# Which of the crystals of four elements has the wanted minimum direct gap

Which of 11 crystals of four elements has a minimum direct gap of 1.992 eV, within 0.100 eV? The minimum direct gap is calculated for one candidate at a time, with r2SCAN+rVV10 in VASP. Relaxation of the structures preceded these runs and used r2SCAN. Each candidate's mean atomic mass is known in advance:

| candidate | structure | mean atomic mass (u) |
|---|---|---|
| Mg2ZnCdO4 | P4/mmm | 36.3 |
| Sc2HfGeO7 | Cm | 41.2 |
| KLaSn2O6 | I-42m | 51.1 |
| CdPb2SeS2 | I4/mmm | 111.7 |
| KLaSn2O6 | Fm-3m | 51.1 |
| SiGePb2O8 | I-4 | 53.6 |
| La2YAl3O9 | P4/mmm | 39.4 |
| AlGa2AsP2 | Imm2 | 50.5 |
| AlIn2Sb2As | I-4m2 | 95.8 |
| YScInN3 | Imm2 | 48.5 |
| Ca2ZrTiO6 | P4/mmm | 31.5 |

Among crystals of four elements, a higher mean atomic mass mostly goes with a smaller minimum direct gap. This is known from earlier results. The search uses it to pick candidates. The first candidate is Mg2ZnCdO4. Its minimum direct gap comes out as 2.938 eV. The value is too high, so the search moves to a higher mean atomic mass. SiGePb2O8 has 53.6 u, and its result is 0.331 eV. The two latest results on a straight line point to a mean atomic mass near 42.6 u. Of the remaining crystals, Sc2HfGeO7 is closest, with 41.2 u. It gives 5.161 eV. Drawing a straight line through the last two results gives a mean atomic mass of about 49.3 u. YScInN3, at 48.5 u, is the nearest candidate left. Its result is 1.967 eV. The target was 1.992 eV. This crystal meets it. No further candidates are needed.